The goal is a density of 4.36 g/cm³, within 0.10 g/cm³, among 12 crystals of three elements. The candidates are calculated one by one with GFN1-xTB in tblite.

Below, each candidate is shown with its mean atomic mass, known beforehand.

```
candidate  structure  mean atomic mass (u)
Si4GeSn          P-1                    51
LiAg3I4         C2/m                   105
Ga4SbAs5          Cm                    78
InB7P8          Pmm2                    27
Si4GeSn3         R3m                    68
SiGe6Sn3         R3m                    82
AlIn2P3           Cm                    58
AlGa5As6        P31m                    69
Si6GeSn           Cm                    45
In5AsP4          R3m                    77
AlB7N8         P-6m2                    13
Si5Ge2Sn3        R3m                    64
```

Among crystals of three elements, a higher mean atomic mass has mostly gone together with a higher density in earlier results. We use this to choose the next candidate. Starting with LiAg3I4, the density is 6.19 g/cm³. The target lies below this value. The next crystal should have a lower mean atomic mass, and Si4GeSn3, at 68 u, is chosen. Its result is 4.32 g/cm³. This is the crystal we were looking for, so the search ends here, after two runs.